Take BaLiB3S6 (Cc). Which biaxial strain in the (001) plane gives it a volume per atom of 23.353 Å³, to within 0.030 Å³? We'll find out by running PBE in VASP 6.6.1. The choices are 0, +1, +2 and +3 %. Those are the only settings we can run.

First run: 0 %. Result: 23.189 Å³. Our value is too low. Because stretching a crystal usually gives it more volume, the next step is +2 %. It gives 23.577 Å³. The straight line through the last two results reaches the target near +0.8 %. So next is +1 %, the closest we have. That gives 23.361 Å³. That is inside the tolerance. We end the search after three runs.